The question here is which of 9 crystals that contain silicon has a formation energy of −3.2487 eV/atom to within 0.1000 eV/atom. We calculate the formation energy candidate by candidate with PBE, using VASP. The following table collects the mean nearest-neighbour distance for each candidate, as obtained in earlier calculations.

```json
[
  {"candidate": "ZrSiGeN4", "structure": "Pm", "mean nearest-neighbour distance (Å)": 1.8240},
  {"candidate": "BaHfSiCl", "structure": "R3m", "mean nearest-neighbour distance (Å)": 2.8474},
  {"candidate": "PdPtRu2Si2", "structure": "P-6m2", "mean nearest-neighbour distance (Å)": 2.5259},
  {"candidate": "W3MoSi8", "structure": "Cmmm", "mean nearest-neighbour distance (Å)": 2.6095},
  {"candidate": "MgSiSb2", "structure": "R3m", "mean nearest-neighbour distance (Å)": 2.6412},
  {"candidate": "Zr6SiGeO16", "structure": "C2", "mean nearest-neighbour distance (Å)": 1.9262},
  {"candidate": "Ti2CoNiSi2", "structure": "P2_1/m", "mean nearest-neighbour distance (Å)": 2.3906},
  {"candidate": "Ti4Si3Ge", "structure": "R3", "mean nearest-neighbour distance (Å)": 2.6092},
  {"candidate": "LuYSi2O7", "structure": "C2", "mean nearest-neighbour distance (Å)": 1.7498}
]
```

For crystals that contain silicon, earlier results indicate that the formation energy is mostly higher where the mean nearest-neighbour distance is larger. We rely on this when choosing candidates.

The first candidate is PdPtRu2Si2, with a formation energy of −0.3091 eV/atom. To bring the result down, we pick a crystal with a smaller mean nearest-neighbour distance, namely LuYSi2O7 (1.7498 Å), and obtain −3.2736 eV/atom. This is within the tolerance of the target value, so this crystal is the one we were looking for, found after two runs.